### Search for a target formation energy among crystals of space group R3m

Among 11 crystals of space group R3m, one is sought whose formation energy equals -0.6438 eV/atom within 0.0600 eV/atom. Each candidate is calculated in turn with PBEsol in Quantum ESPRESSO.

For each candidate, the mean nearest-neighbour distance has already been calculated. These values are given in the table that follows.

| candidate | mean nearest-neighbour distance (Å) |
|---|---|
| ZnCdTe2 | 2.6790 |
| Al2Cu2Ag | 2.5894 |
| Sc2Ga2InN5 | 2.1871 |
| In2O3 | 2.1187 |
| NaPTeSe | 2.7401 |
| Al2Cd4AgIr | 2.6879 |
| AlInCdO4 | 1.9950 |
| PtPbTeSe | 2.7593 |
| KClO3 | 1.7709 |
| In5As4P | 2.6069 |
| MnAlSbS | 2.4249 |

Earlier results for crystals of space group R3m indicate that the mean nearest-neighbour distance and the formation energy mostly rise together. Candidates with a larger mean nearest-neighbour distance are therefore expected to have a higher formation energy.

Starting with In2O3, the search obtains a formation energy of -1.5861 eV/atom. This is too low, so the next candidate should have a larger mean nearest-neighbour distance: In5As4P, with 2.6069 Å. It gives -0.1919 eV/atom. A straight line through the last two results places the target at a mean nearest-neighbour distance of about 2.4487 Å. Of the remaining candidates, MnAlSbS comes nearest, with 2.4249 Å, and it gives -0.2275 eV/atom. Since the result is above the target, a crystal with a smaller mean nearest-neighbour distance is chosen next. This is Sc2Ga2InN5, whose mean nearest-neighbour distance is 2.1871 Å, and its result is -0.8455 eV/atom. The search ended without a match. Judging from the results so far and the rule that guided the search, the sought crystal should have a mean nearest-neighbour distance between 2.1871 Å and 2.4249 Å, but none of the untried candidates falls in that range. The closest result, -0.8455 eV/atom, belonged to Sc2Ga2InN5.